Going through crystals that contain silicon to hit a chosen volume per atom

Goal: find, among 12 crystals that contain silicon, a crystal with a volume per atom of 17.6 Å³, within 0.4 Å³. We run LDA in CP2K on one candidate at a time.

We already have the mean atomic mass for every candidate, listed below.

```
candidate    structure  mean atomic mass (u)
MgSiO3            Pnma                 20.08
ZnSiO3            Ibam                 28.29
Si3P2N2         P2_1/m                 24.89
Si2GeSnO8        P-4m2                 31.29
Zr3Si2          P4/mbm                 65.97
Si3Ge3Sn4         Imm2                 77.70
Ti3NiSi4        Pmc2_1                 39.33
TiSiN2F2          Cmmm                 23.66
VInSi2O8         I-4m2                 29.16
MoSi2           P6_222                 50.71
Zn2Si2Te3S3       C2/m                 66.59
Cd2SiO4         I4/mmm                 45.27
```

Here's a helpful pattern: among crystals that contain silicon, the mean atomic mass and the volume per atom tend to rise together. A higher mean atomic mass mostly means a larger volume per atom.

Starting with Ti3NiSi4, the result is 13.6 Å³. Since the result is below the target, we pick MoSi2 with its higher mean atomic mass of 50.71 u. That gives 13.0 Å³. So MoSi2 took us further from the target, even though mean atomic mass said otherwise. Mean atomic mass is only a rough guide, and the search continues. Since the result is below the target, we pick Zn2Si2Te3S3 with its higher mean atomic mass of 66.59 u. That gives 21.0 Å³. Fitting a straight line through the last two results, we'd want a mean atomic mass of roughly 59.84 u. Zr3Si2 comes closest among the rest at 65.97 u. It gives 17.8 Å³. This crystal fits, and the search ends after four runs.